The task is to find the strain along [001] under uniaxial stress that brings the phonon-limited hole mobility at 300 K of ZnS (zinc blende) to 48 cm²/(V s), within 1 cm²/(V s). Each run is a calculation with r2SCAN in VASP 6.6.1. For the mobility, the bands were fitted to HSE06 in VASP, and the electron–phonon couplings come from a GGA in Quantum ESPRESSO. Calculations are available only at the following settings: -3, -2, -1 and 0 %.

The first run, at 0 %, gives 44 cm²/(V s). The value from the first run is too low. That run used the outermost setting, so nothing lies further in that direction. We therefore turn to -2 %, and obtain 58 cm²/(V s). On a linear estimate, the target lies at about -0.6 %. The nearest setting we can use is -1 %. There the value is 48 cm²/(V s). The result is close enough to 48 cm²/(V s). The search is complete after three runs.